The question for TaNb3Co8 (R3m) is at which biaxial strain in the (0001) plane its density of states near the Fermi level reaches 1.58 states/eV per atom, within 0.01 states/eV per atom. We answer it with PBE calculations in VASP. The choice is restricted to the settings we can actually run, which are -2, -1, 0, +1 and +2 %.

Starting point: −2 %, which gives 1.51 states/eV per atom. The starting run used an end-of-range setting, and the result undershot. Only one side is left to try, so −1 % comes next, with a result of 1.53 states/eV per atom. Right direction, not enough distance. The next run is further on, at 0 %, and gives 1.55 states/eV per atom. That moved toward the target but fell short, so we push on to +2 % and get 1.60 states/eV per atom. From the last two runs, a linear estimate lands at about +1.2 %. The closest setting we can use is +1 %. Result: 1.58 states/eV per atom. That is inside the tolerance, so the search stops here after five runs.